Lattice parameter b of LiC (Immm) as a function of pressure

For LiC (Immm), which pressure gives a lattice parameter b of 4.6931 Å? Within 0.0070 Å is close enough. Calculations with PBEsol in GPAW 26.7.0 will tell. Runs are only possible at 0, 2, 4 and 8 GPa.

A first calculation at 0 GPa gives 4.8315 Å. So far the value is too high. Since pressure usually shortens the lattice parameters, the search moves to 2 GPa. The result is 4.7905 Å. From the last two runs, a linear estimate gives roughly 6.8 GPa. The closest setting we can use is 8 GPa. There the value is 4.6965 Å. This meets the target of 4.6931 Å. We stop here.